# Search over strain along [001] under uniaxial stress for a target uniaxial stress of HfC (rock salt)

The aim is a uniaxial stress of -5.6 GPa for HfC (rock salt), within 1.0 GPa, and the strain along [001] under uniaxial stress needed for it is determined by calculation (PBEsol, SIESTA). The choice of setting is confined to -2, -1, +1 and +2 %, as runs cannot be performed anywhere else.

A first run was made at +1 %, giving 4.9 GPa. It is known that more stretching needs more tensile stress. As the current value is too high, -2 % is chosen for the next run, and a value of -11.5 GPa is obtained. The linear estimate based on the last two runs is about -0.9 %. Since -1 % is the nearest available setting, it was chosen, giving -5.7 GPa. As the target is reached within the tolerance, the search is stopped. Three runs were made in all.